## Choosing among films that contain germanium by ionisation energy

The task is to find, among 10 films that contain germanium, one with an ionisation energy of 8.015 eV within 0.100 eV. Candidates are calculated one after another using revPBE in GPAW. The crystal structures had been relaxed with PBE before these calculations were carried out. The table below lists the band gap of every candidate, taken from earlier calculations.

```
candidate          crystal structure              film  band gap (eV)
Si3GeSn2C4(11-20)               P3m1             3.4 Å            0.9
SiGeSn2(110)                    C2/m  12.2 Å, H-capped            0.9
GeO2(100)                     rutile            20.1 Å            1.5
TiGeO4(010)                     Cmmm            16.3 Å            1.1
SiGeO4(100)                  P-42_1m             8.7 Å            2.8
GeSnO4(001)                   P2_1/c            10.3 Å            1.0
Si4GeSn(100)                    Imm2   8.1 Å, H-capped            1.0
ZnGeN2(100)                   Pna2_1             8.3 Å            1.1
Ge2TeS(010)                       Cm            10.1 Å            0.9
Si2GeSn3(010)                   Imm2   4.3 Å, H-capped            0.7
```

To guide the choice, we rely on earlier results for films that contain germanium: where the band gap is larger, the ionisation energy is mostly higher as well. For Ge2TeS(010), the first candidate, the calculated ionisation energy is 4.728 eV. The result is below the target, so we move to a crystal with a larger band gap. We choose GeO2(100) (1.5 eV), which gives 8.080 eV. That matches the target of 8.015 eV within the tolerance, and the search is complete after two runs.